Our target is a volume per atom of 24.6 Å³, with a tolerance of 0.3 Å³. The candidates are 16 crystals that contain selenium. We compute their volumes per atom one by one with r2SCAN in the unnamed code.

We already have the mean atomic mass for each crystal. It is shown in the table.

| candidate | structure | mean atomic mass (u) |
|---|---|---|
| AlAgSe2 | I-42d | 73.2 |
| NaBiSe2 | R-3m | 97.5 |
| Cd6Se5S | R3 | 91.8 |
| Sn4TeSe2S5 | Cm | 76.7 |
| La2HSeSF | P3m1 | 68.1 |
| Ba6Ni5Se15 | R32 | 88.5 |
| Se2C | C222_1 | 56.7 |
| Cd2Hg2Te3Se | R3m | 136.0 |
| ZrSe2 | fluorite | 83.1 |
| LiGa2AgSe4 | I-4 | 71.3 |
| CaCu2Se2 | P-3m1 | 65.0 |
| AgAsSe2 | R-3m | 85.2 |
| Ga2Se3 | Imm2 | 75.3 |
| Pb3SeS2 | P-3m1 | 127.4 |
| BeCu2GeTeSe3 | P1 | 71.7 |
| LiSbSe2 | P2_1/m | 71.7 |

Among crystals that contain selenium, a higher mean atomic mass mostly goes with a larger volume per atom. This is known from earlier results. It helps us choose the next candidate. Step 1: calculate Sn4TeSe2S5. The result is 26.0 Å³. We are above the target. We therefore move to a lower mean atomic mass. The candidate La2HSeSF has 68.1 u and gives 19.8 Å³. From the last two points, a straight line predicts a mean atomic mass of roughly 74.8 u. The nearest remaining crystal is Ga2Se3, with 75.3 u. It yields 25.3 Å³. The linear estimate gives a mean atomic mass of 74.4 u. The best match left is AlAgSe2, at 73.2 u. The calculation gives 24.6 Å³. This lies within the tolerance. The search therefore stops at this crystal.